The share of Ge replaced by Si at which the lattice parameter c of MgGeSe3 (R3c) reaches 17.300 Å, within 0.030 Å, is sought by calculations with PET-OMAD-S in UPET 0.3.1. No settings other than 0, 25, 50, 75 and 100 % were considered in the runs.

A first run at 75 % gives 17.248 Å. As the result is too low and its dependence on the setting is not yet known, 25 % is tried as a second point. It yields 17.557 Å. The results at 25 % and 75 % enclose the target. A run at 50 %, between these settings, gives 17.391 Å. The results for the neighbouring settings 50 % and 75 % bracket the target of 17.300 Å, and no setting in between is available. Neither is within the tolerance. 75 % is closest, with 17.248 Å. By linear interpolation the target corresponds to about 66 %.